The task is to find, among 14 crystals of three elements, a crystal with a band gap of 8.86 eV, give or take 0.30 eV. We compute the candidates one by one with PBE0@PBE in GPAW. The structures were relaxed beforehand with r2SCAN. We already have the mean atomic mass for each crystal, listed below.

| candidate | structure | mean atomic mass (u) |
|---|---|---|
| MgZnO2 | R-3m | 30.4 |
| KTaO3 | cubic perovskite | 53.6 |
| YOF | R-3m | 41.3 |
| BaCd2As2 | P-3m1 | 102.4 |
| AlGaO3 | R32 | 28.9 |
| NaZnF3 | Pnma | 29.1 |
| HfSiS4 | I4_1/amd | 55.8 |
| TaNbO5 | P2/m | 50.6 |
| NaIO4 | I4_1/a | 35.6 |
| Al2SiO5 | C2/c | 20.3 |
| Cd4Se3S | P3m1 | 89.8 |
| Si3Ge3N8 | Imm2 | 29.6 |
| KBiS2 | R-3m | 78.0 |
| RbCaF3 | cubic perovskite | 36.5 |

For crystals of three elements, those with a higher mean atomic mass mostly have a smaller band gap. We use this to choose the next candidate. We start with NaIO4, which gives 4.87 eV. Below target. Al2SiO5 has a lower mean atomic mass, 20.3 u, and gives 8.66 eV. The target is met by Al2SiO5, at 8.66 eV, after two runs.